Finding the biaxial strain in the (001) plane that gives Mg3Hg2Se5 (I-4m2) a set mean nearest-neighbour distance

Which biaxial strain in the (001) plane gives Mg3Hg2Se5 (I-4m2) a mean nearest-neighbour distance of 2.6099 Å, within 0.0006 Å? Runs with HSE06 in VASP settle it. Runs can be done only at -0.75, 0, +0.75 and +1.5 %.

The first run, at 0 %, gives 2.6057 Å. So far the result is too low, and stretching a crystal usually moves its atoms apart. The search therefore moves to +0.75 % and obtains 2.6098 Å. That meets the target 2.6099 Å within the tolerance. Search complete after two runs.